**The change in volume per atom of point defects in crystals that contain arsenic and a search for a chosen value**

I tried to identify which of 13 point defects in crystals that contain arsenic has a change in volume per atom matching −0.8 % within 0.1 %. For this I ran PBEsol calculations in GPAW, one candidate at a time. For each candidate, the distance to the site's neighbours is known from earlier calculations, as shown in the following table.

```json
[
  {"candidate": "CdGeAsP", "crystal structure": "R3m", "defect": "Se-doped, cell of 28 atoms", "mean distance to neighbours (Å)": 2.5699},
  {"candidate": "Al4As3P", "crystal structure": "Pmm2", "defect": "Cd-doped, cell of 32 atoms", "mean distance to neighbours (Å)": 2.5783},
  {"candidate": "GaIn3SbAs3", "crystal structure": "Pmm2", "defect": "16.7% Te, +1% biaxial strain in the (001) plane", "mean distance to neighbours (Å)": 2.8117},
  {"candidate": "AlGa2Sb2As", "crystal structure": "Imm2", "defect": "Sn-doped, cell of 30 atoms", "mean distance to neighbours (Å)": 2.7719},
  {"candidate": "AlAs", "crystal structure": "wurtzite", "defect": "Ge-doped, cell of 48 atoms", "mean distance to neighbours (Å)": 2.4440},
  {"candidate": "Al3In2As3P2", "crystal structure": "R3m", "defect": "Te-doped, cell of 30 atoms", "mean distance to neighbours (Å)": 2.7327},
  {"candidate": "Li2Fe2AsP", "crystal structure": "P4mm", "defect": "12.5% Mg", "mean distance to neighbours (Å)": 2.7609},
  {"candidate": "CdSnAs2", "crystal structure": "I-42d", "defect": "12.5% Al", "mean distance to neighbours (Å)": 2.5013},
  {"candidate": "Ga3AlAs4", "crystal structure": "Pmm2", "defect": "16.7% Si", "mean distance to neighbours (Å)": 2.4102},
  {"candidate": "Al4Sb3As", "crystal structure": "P-43m", "defect": "Zn-doped, cell of 32 atoms", "mean distance to neighbours (Å)": 2.5693},
  {"candidate": "AlGa2As3", "crystal structure": "P6_3mc", "defect": "Cd-doped, cell of 36 atoms", "mean distance to neighbours (Å)": 2.5814},
  {"candidate": "Al2InAsP2", "crystal structure": "P3m1", "defect": "Ge-doped, cell of 24 atoms", "mean distance to neighbours (Å)": 2.4408},
  {"candidate": "NaLiFe2As2", "crystal structure": "P4mm", "defect": "P-doped, cell of 24 atoms", "mean distance to neighbours (Å)": 2.1943}
]
```

My choice was guided by a trend in earlier results for point defects in crystals that contain arsenic: those with a larger distance to the site's neighbours mostly also have a larger change in volume per atom.

The first candidate I calculated was Ge-doped AlAs, and its change in volume per atom came out as 0.2 %. Because the result was too high, I looked for a smaller distance to the site's neighbours and chose Ga3AlAs4 with 16.7% Si at 2.4102 Å. I got 0.0 %. Since the result was above the target, I moved to a smaller distance to the site's neighbours and tried P-doped NaLiFe2As2 (2.1943 Å), which gave −1.3 %. In the end, the search gave no crystal in the range I needed. My results and the search rule placed the wanted distance to the site's neighbours between 2.1943 Å and 2.4102 Å, and none of the candidates still open to me has a value there. The nearest result I obtained belongs to P-doped NaLiFe2As2, with −1.3 %.